The task is to find, among 12 crystals of the Cu3Au type, one whose Young's modulus is 62.31 GPa within 7.00 GPa. Calculations use PET-OMat-S in UPET, one crystal at a time. The table lists the mean nearest-neighbour distance of every candidate, taken from earlier calculations.

| candidate | mean nearest-neighbour distance (Å) |
|---|---|
| Al3Cu | 2.77 |
| Mg3Sc | 3.19 |
| Fe3Si | 2.53 |
| CoAu3 | 2.86 |
| Mn3Ni | 2.52 |
| AgPt3 | 2.83 |
| Co3Pt | 2.58 |
| Pd3Ge | 2.78 |
| Ni3Au | 2.61 |
| LaSn3 | 3.41 |
| ZrRu3 | 2.80 |
| AlCo3 | 2.53 |

Earlier results show a pattern for crystals of the Cu3Au type. Those with a larger mean nearest-neighbour distance mostly have a lower Young's modulus, which guides the next pick.

First: Mn3Ni, with a Young's modulus of 228.60 GPa.

That is too high, so a crystal with a larger mean nearest-neighbour distance is next: Mg3Sc, at 3.19 Å. It gives 42.91 GPa.

Too low. Next comes CoAu3, with a smaller mean nearest-neighbour distance of 2.86 Å, giving 58.48 GPa.

This is the crystal that was sought, and the search ends.